We search 10 crystals that contain carbon for a density of states near the Fermi level of 0.30 states/eV per atom, within 0.02 states/eV per atom. The calculations use PBEsol+D3(BJ) in GPAW. One candidate is done at a time. The crystal structures were relaxed beforehand with a different method, PBEsol.

For each candidate the mean atomic mass is available in advance:

| candidate | mean atomic mass (u) |
|---|---|
| In2TeC (R3m) | 92.3 |
| LiC (WC type) | 9.5 |
| Ga2CO (P3m1) | 41.9 |
| LiC (zinc blende) | 9.5 |
| Mg2Ag2CO (R3m) | 48.7 |
| Si3GeC2 (I-4m2) | 30.2 |
| SnGeSiC (Pmm2) | 57.9 |
| MgBC (P-6m2) | 15.7 |
| MgPbSeC (R3m) | 80.6 |
| LiC (rock salt) | 9.5 |

Earlier data on crystals that contain carbon help here. Those with a higher mean atomic mass tend to have a lower density of states near the Fermi level. So the mean atomic mass points to the next candidate.

In2TeC is calculated first. It gives 0.02 states/eV per atom. The result is below the target. So the next pick is SnGeSiC, with a lower mean atomic mass of 57.9 u. It gives 0.29 states/eV per atom. This crystal matches the target 0.30 states/eV per atom. The search stops after two runs.